### Locating the strain along [0001] under uniaxial stress at which CoNiAg (P3m1) reaches the wanted mean nearest-neighbour distance

We look for the strain along [0001] under uniaxial stress that gives CoNiAg (P3m1) a mean nearest-neighbour distance of 2.541 Å, to within 0.001 Å, using EAM in LAMMPS. We can run the calculations only at -2.25, -1.5, -0.75 and 0 %.

First run at 0 %: 2.547 Å.

The value so far is too high. Since stretching a crystal usually moves its atoms apart, the next run moves to -0.75 %, which gives 2.544 Å.

Drawing a straight line through the last two points puts the target near -1.50 %. At -1.5 %, the nearest option, we obtain 2.541 Å.

That lies close enough to 2.541 Å, and the search ends after three runs.

All runs so far appear here in order:

| strain (%) | mean nearest-neighbour distance (Å) |
|---|---|
| 0 | 2.547 |
| -0.75 | 2.544 |
| -1.5 | 2.541 |